For AlCo (CsCl type), the pressure giving a maximum zone-centre phonon frequency without LO shift of 378.4 cm⁻¹ within 2.0 cm⁻¹ is sought through PBE calculations in VASP 6.6.1. Runs are available at 0, 5, 10, 15 and 20 GPa and at no intermediate values.

Starting from 0 GPa, the result is 327.3 cm⁻¹. With the first run at an extreme setting falling short of the target, the search continues only toward the remaining side. At 10 GPa, the value is 357.8 cm⁻¹.

Next comes 15 GPa, the setting closest to the linear estimate of about 16.8 GPa. It gives 371.3 cm⁻¹. The last step went the right way but not far enough, so 20 GPa is next. It gives 383.6 cm⁻¹. For the target of 378.4 cm⁻¹, the two neighbouring settings 15 GPa and 20 GPa give results on either side, both outside the tolerance. Closest among them is 20 GPa, with 383.6 cm⁻¹. Drawing a straight line between the two results gives about 17.9 GPa.